Among 9 crystals that contain hafnium, we want the one that reaches a band gap of 1.758 eV, within 0.100 eV. We compute the band gap with PBE in CP2K, one crystal after another. We don't relax the structures in these runs. That step uses PBEsol, a different method, and happens first. We already know the mean atomic mass of every candidate, so we list it here:

```
candidate,mean atomic mass (u)
HfNbO4 (Pc),55.9
HfSnPb3O7 (I4mm),85.9
ScHf4AlN2 (P-6m2),101.7
LuHf2B6 (R-3m),66.3
MgZrHfO5 (Amm2),46.8
HfTiTa2Si4 (Pmmm),87.6
BaHf2PbO6 (Pmm2),79.8
HfMoN (Pmn2_1),96.1
BaHfFe2O6 (R3),52.4
```

Here the mean atomic mass helps us. For crystals that contain hafnium, earlier results show that a higher mean atomic mass mostly means a smaller band gap, so we pick candidates accordingly.

The first candidate is ScHf4AlN2, which gives 0.000 eV. The result is below the target, so we go for a lower mean atomic mass. With BaHf2PbO6, at 79.8 u, we get 3.641 eV. We take a linear estimate through the last two results: a mean atomic mass of about 91.1 u. The best match left is HfTiTa2Si4, at 87.6 u, which gives 0.000 eV. If we draw a straight line through the last two points, the target sits near a mean atomic mass of 83.8 u. The closest remaining candidate is HfSnPb3O7, at 85.9 u, and it gives 2.030 eV. We stop the search at this point. Every result so far, read together with the search rule, points to a mean atomic mass from 85.9 u to 87.6 u. None of the remaining candidates sits in that interval. Of everything we computed, HfSnPb3O7 comes closest with 2.030 eV.